# Screening crystals that contain boron by their formation energy

We have 12 crystals that contain boron. We want one with a formation energy of 0.2900 eV/atom, give or take 0.0400 eV/atom. Each candidate is calculated separately with PET-OMAD-S+D3(BJ) in UPET.

We already know the volume per atom for every candidate from earlier calculations. Here they are.

\begin{tabular}{lrr}
\hline
candidate & structure & volume per atom (Å³) \\
\hline
ScInBN3 & Cm & 11.1 \\
Al2In4B2Sb3As5 & C2 & 23.9 \\
Sc2AlB3N6 & P-6 & 11.5 \\
Al2In4B2Sb3As5 & Amm2 & 23.9 \\
Al2In4B2Sb3As5 & Pm & 24.0 \\
AlB3Sb2As2 & Cmm2 & 17.6 \\
AlB2N3 & Imm2 & 7.2 \\
GaAg2BTe4 & I-4 & 25.8 \\
AlB3As4 & P-43m & 15.5 \\
AlInBN3 & Cm & 9.9 \\
GaAg2BTe2Se2 & C2 & 23.1 \\
AlB3P2N2 & Pmm2 & 12.4 \\
\hline
\end{tabular}

Earlier work on crystals that contain boron gives us a hint. If the volume per atom is larger, the formation energy is mostly higher as well. We follow this hint when choosing. We start with AlB3P2N2. The calculation gives -0.2036 eV/atom. The target is higher than this. We move to a crystal with a larger volume per atom. That is AlB3Sb2As2, at 17.6 Å³. The result is 0.2980 eV/atom. So this crystal matches the target of 0.2900 eV/atom. We can stop the search now.